Using PBEsol in VASP, I look for the biaxial strain in the (0001) plane at which Pb2TeSe (R-3m) reaches a volume per atom of 30.53 Å³, within 0.04 Å³. The settings I can compute are limited to -1, 0, +1 and +2 %.

The first run, at 0 %, gives 30.82 Å³. Result so far: too high. It is known that stretching a crystal usually gives it more volume, which points to −1 %. That run gives 30.54 Å³. This meets the target within the tolerance, which ends the search after two runs.